# Crystals that contain magnesium selected by their effective electron mass

The aim is to find, among 11 crystals that contain magnesium, a crystal with an effective electron mass of 0.097 mₑ, allowing 0.010 mₑ. Calculations with PBEsol in VASP 6.6.1 are done for one candidate after another. As a starting point, the following table gives the band gap of each candidate, taken from earlier calculations.

| candidate | structure | band gap (eV) |
|---|---|---|
| Mg2Al3InO8 | R-3m | 3.47 |
| MgZn2Al2Si3N8 | Pm | 2.07 |
| MgZnCd2Se4 | Imm2 | 0.96 |
| Mg2GeSn2O8 | C2/m | 1.71 |
| MgAg2GeSe4 | I-4 | 0.42 |
| CsKMgSe2 | P-4m2 | 1.49 |
| MgIn4HgS8 | F-43m | 0.86 |
| MgGeO2 | Pmn2_1 | 1.02 |
| MgZnCd2TeS3 | Pm | 1.12 |
| MgZn3Se2S2 | P3m1 | 1.48 |
| Mg3ZnSi2O8 | P-3m1 | 3.99 |

The choice of candidates is guided by earlier results for crystals that contain magnesium, in which a larger band gap usually came with a larger effective electron mass.

A first calculation on MgZn3Se2S2 yields 0.149 mₑ. Being above the target, this result leads us to MgGeO2, which has a smaller band gap of 1.02 eV. The calculation returns 0.642 mₑ. The value for MgGeO2 went away from the target rather than toward it. Clearly the band gap is not the whole story, and the search continues. As the value is too high, the next candidate should have a smaller band gap. For MgAg2GeSe4, with 0.42 eV, the calculation gives 0.072 mₑ. A straight line through the last two results puts the target at a band gap of about 0.45 eV. Among the remaining candidates, MgIn4HgS8 comes nearest, at 0.86 eV, and it gives 0.095 mₑ. At 0.095 mₑ, MgIn4HgS8 satisfies the target, so the search stops here.